So here's the problem: for MnFe4Co3 (Cmm2), what biaxial strain in the (001) plane gives an in-plane stress of -5.94 GPa, to within 0.50 GPa? We'll work it out with PBE calculations in VASP. The set of possible runs is limited to -1.5, -0.75, +0.75 and +1.5 %.

We start at +0.75 % and get 2.55 GPa. The current value is too high. It is known that more stretching needs more tensile stress. Following that, the next setting is -0.75 %, with a result of -2.80 GPa.

If we draw a straight line through the last two runs, it reaches the target at about -1.63 %. The nearest setting we can use is -1.5 %, and that gives -5.81 GPa. So the result falls within the tolerance, and the search is finished after three runs.